Searching crystals with the fluorite structure for a chosen minimum optical phonon frequency

We are looking for a crystal with a minimum optical phonon frequency of 1119.44 cm⁻¹, within 40.00 cm⁻¹, among 12 crystals with the fluorite structure. The minimum optical phonon frequency of each candidate is calculated with LDA in SIESTA, one by one. From previous calculations, the candidates have these values of mean nearest-neighbour distance:

| candidate | mean nearest-neighbour distance (Å) |
|---|---|
| PtPb2 | 2.892 |
| NiW2 | 2.454 |
| TiH2 | 1.881 |
| SrF2 | 2.462 |
| SrCl2 | 2.937 |
| PdSi2 | 2.482 |
| CoCu2 | 2.309 |
| TiAl2 | 2.652 |
| NiAs2 | 2.499 |
| RuSi2 | 2.434 |
| CoSi2 | 2.288 |
| NiSi2 | 2.322 |

Past results for crystals with the fluorite structure point the way, since a larger mean nearest-neighbour distance in these crystals has mostly come with a lower minimum optical phonon frequency.

Our first calculation, for RuSi2, gives 270.97 cm⁻¹. That falls short of the target, which points to a smaller mean nearest-neighbour distance. The choice is TiH2, with a mean nearest-neighbour distance of 1.881 Å, and it comes out at 1201.72 cm⁻¹. The value lies above the target. A crystal with a larger mean nearest-neighbour distance should help, so CoSi2 (2.288 Å) is next, giving 351.57 cm⁻¹. The trail ends here without a match. The pattern in the data points to a mean nearest-neighbour distance somewhere between 1.881 Å and 2.288 Å, but no candidate that is still untested lies in that range. Of the crystals we did try, TiH2 came nearest, with 1201.72 cm⁻¹.